Problem: at which strain along [010] under uniaxial stress does the density of TaNb3Co12 (Pmm2) reach 10.59 g/cm³, within 0.01 g/cm³? We answer this with PBEsol calculations in VASP 6.6.1. Calculations are available only at the following settings: -3.6, -2.4, -1.2 and 0 %.

The first run, at 0 %, gives 10.53 g/cm³. The value so far is too low. Because stretching a crystal usually lowers its density, the next setting should lie on the side this indicates, so we try −1.2 %. It gives 10.58 g/cm³. We have reached the target of 10.59 g/cm³ within the tolerance, so we stop.